**Change in volume per atom of Si3GeO8 (Immm) as a function of pressure**

The aim here is to find the pressure at which Si3GeO8 (Immm) has a change in volume per atom of -2.085 %, within 0.100 %. The change in volume per atom was calculated with PBEsol in VASP 6.6.1. Only the settings 2, 4, 6 and 8 GPa are accessible in these calculations.

A first run at 4 GPa gives -1.417 %. This lies above the target. To learn in which direction the value changes, a second run was made at 6 GPa, giving -2.080 %. This value is close enough to the target of -2.085 %, and no further runs are needed.